**Identification of a crystal with the required minimum direct gap among crystals that contain gallium**

The minimum direct gap is calculated with rSCAN in VASP 6.6.1 for one candidate at a time, until one of 13 crystals that contain gallium gives 2.073 eV within 0.070 eV.

The formation energy of each candidate is known from earlier calculations and is listed below.

```json
[
  {"candidate": "Ga4SbAs3", "structure": "P-43m", "formation energy (eV/atom)": -0.374},
  {"candidate": "Al3GaP4", "structure": "P-43m", "formation energy (eV/atom)": -0.703},
  {"candidate": "GaInO3", "structure": "C2/m", "formation energy (eV/atom)": -1.903},
  {"candidate": "Al3Ga2As3P2", "structure": "R3m", "formation energy (eV/atom)": -0.597},
  {"candidate": "GaAs", "structure": "wurtzite", "formation energy (eV/atom)": -0.449},
  {"candidate": "GaInBi2O6", "structure": "P-6m2", "formation energy (eV/atom)": -1.573},
  {"candidate": "Al3GaAs2P2", "structure": "R3m", "formation energy (eV/atom)": -0.645},
  {"candidate": "Al2GaInP4", "structure": "R3m", "formation energy (eV/atom)": -0.578},
  {"candidate": "AlGaAg2O4", "structure": "C2/m", "formation energy (eV/atom)": -1.742},
  {"candidate": "Al2GaInSb4", "structure": "R3m", "formation energy (eV/atom)": -0.237},
  {"candidate": "Sc3GaN4", "structure": "Pmmm", "formation energy (eV/atom)": -1.675},
  {"candidate": "Ga4As3P", "structure": "Amm2", "formation energy (eV/atom)": -0.470},
  {"candidate": "GaAs", "structure": "zinc blende", "formation energy (eV/atom)": -0.460}
]
```

In choosing among the candidates, use is made of the observation that, for crystals that contain gallium, a higher formation energy mostly goes with a smaller minimum direct gap. A minimum direct gap of 1.682 eV is obtained for AlGaAg2O4, the first candidate. Too low. A lower formation energy is chosen next, that of GaInO3 (-1.903 eV/atom), which yields 2.106 eV. This crystal is therefore the one that was sought, and the search ends.